This page tracks a search for the pressure that brings the lattice parameter a of Al2GaInN4 (P4/mmm) to 3.024 Å within 0.002 Å, with each run done in VASP 6.6.1 at the PBEsol level. Runs are only possible at the following settings: 0, 2, 4 and 8 GPa.

Starting from 0 GPa, the result is 3.040 Å. Our current value is too high. Physics points the way here: pressure usually shortens the lattice parameters. Following that, we moved to 4 GPa and obtained 3.023 Å. This lies within the tolerance of the target, so the search ends here, after two runs.